### Finding the right share of Ga replaced by In for a target transverse speed of sound in GaCuO2 (R-3m)

At which share of Ga replaced by In does the transverse speed of sound of GaCuO2 (R-3m) come to 2.6 km/s, within 0.1 km/s? I tried to answer this with PBEsol calculations in VASP. I could only run the calculations at 0, 33.3, 66.7 and 100 %, so the answer has to come from those settings.

I started at 33.3 % and got 2.9 km/s. That is too high, and one run does not tell me which way to go, so I tried 100 % next. It gives 2.4 km/s.

A straight line through the last two runs reaches the target at about 73 %. The nearest setting available is 66.7 %, and it gives 2.6 km/s. That is close enough to the target of 2.6 km/s, so the search ends after three runs.